Which of 11 crystals that contain caesium has a minimum direct gap of 2.164 eV within 0.050 eV? Candidates are calculated one at a time with LDA in GPAW.

Known formation energies of the candidates, from earlier calculations, are as follows.

\begin{tabular}{lrr}
\hline
candidate & structure & formation energy (eV/atom) \\
\hline
CsMg4As2P & P4/mmm & -0.6906 \\
Cs4WTeO6 & P3 & -1.8881 \\
CsPbIBr2 & P4/mmm & -1.4294 \\
CsPbBr3 & Amm2 & -1.5433 \\
CsPbI3 & cubic perovskite & -1.2904 \\
CsMgAgSe2 & P-4m2 & -0.4058 \\
Cs2Cd2Sb2SeS5 & Cm & -0.7280 \\
CsLiSe & P4/nmm & -1.2658 \\
CsPbBr2Cl & P4/mmm & -1.5588 \\
CsHgSbSe3 & Cmc2\_1 & -0.5472 \\
CsYS2 & R-3m & -2.0360 \\
\hline
\end{tabular}

For crystals that contain caesium, earlier results show that those with a higher formation energy mostly have a smaller minimum direct gap. The next candidate is chosen on this basis. CsPbBr3 is calculated first. Its minimum direct gap is 1.394 eV. To raise the value, a crystal with a lower formation energy is taken: CsYS2, at -2.0360 eV/atom. Its result is 2.373 eV. Joining the last two results by a straight line gives a formation energy of roughly -1.9308 eV/atom for the target. The closest candidate left is Cs4WTeO6, with -1.8881 eV/atom. It gives 2.151 eV. This crystal is the one sought. The search is complete.